Using CP2K with LDA, we locate the biaxial strain in the (11-20) plane at which ScGaO3 (P6_3/mmc) reaches a band gap of 3.011 eV to within 0.020 eV. The available settings are limited to -2.4, -1.2, 0, +1.2 and +2.4 %.

The search begins at -1.2 %, which gives 2.974 eV. The value falls short of the target. To find the direction, we run a second calculation at +1.2 %, which gives 2.775 eV. The change goes the wrong way, so the next run uses -2.4 %, on the other side, and gives 3.056 eV. Between -2.4 % and -1.2 %, two adjacent settings, the result passes the target of 3.011 eV, but neither run lands within the tolerance. We report -1.2 % as the closest, with 2.974 eV. Linear interpolation places the target at about -1.7 %.